This search looks for the number of layers that brings the effective electron mass of CuI (P4/nmm) to 0.246 mₑ. A deviation of up to 0.007 mₑ is accepted. All runs use GLLB-SC in GPAW 26.7.0. The geometries used here come from an earlier relaxation with r2SCAN+D3(BJ). Runs were possible only at the settings 1, 2, 3 and 5 layers.

The first run, at 1 layer, gives 0.390 mₑ.
Since the first setting lies at one end of the range, a result that is too high leaves only one side open. The search moves to 3 layers. This run gives 0.274 mₑ.
The direction was right, but the step was too small. A run at 5 layers goes further and yields 0.245 mₑ.
The result falls within the tolerance. In total, the search took three runs.